Among 16 crystals that contain germanium, we seek a minimum direct gap of 2.18 eV, allowing a deviation of 0.20 eV. Calculations with GLLB-SC in GPAW proceed one candidate at a time. A relaxation with HSE06 precedes these calculations and fixes the crystal structures.

For every candidate the mean atomic mass is already known. The table gives it.

| candidate | structure | mean atomic mass (u) |
|---|---|---|
| ZnGeP2 | I-42d | 50 |
| In2Ge2O7 | C2/m | 44 |
| SiGe | P-6m2 | 50 |
| GeTe | R3m | 100 |
| BaGeF6 | R-3m | 40 |
| Cd4SiGeO8 | P2/m | 48 |
| Si3GeC2 | Cmc2_1 | 30 |
| MgBe3Ge4P8 | C2 | 37 |
| GeS2 | I-42d | 46 |
| Ge3N4 | P6_3/m | 39 |
| Ge2Bi2Te5 | Cm | 133 |
| SiGe | P3m1 | 50 |
| Ge2Bi2Se5 | Cm | 106 |
| ZnGeO3 | R-3 | 37 |
| Be2GeSnAs4 | I-4 | 64 |
| Si3Ge3N8 | C2 | 30 |

The choice of the next candidate follows a trend seen in earlier results for crystals that contain germanium: a higher mean atomic mass mostly comes with a smaller minimum direct gap.

For GeTe, our first candidate, the calculation yields 1.10 eV.

Too low a value calls for a lower mean atomic mass. With 64 u, Be2GeSnAs4 fits, and its calculation yields 1.43 eV.

This result is too low, so we turn to a crystal with a lower mean atomic mass: ZnGeP2, whose mean atomic mass is 50 u. It gives 2.26 eV.

The result meets the target of 2.18 eV, so this crystal is the one sought.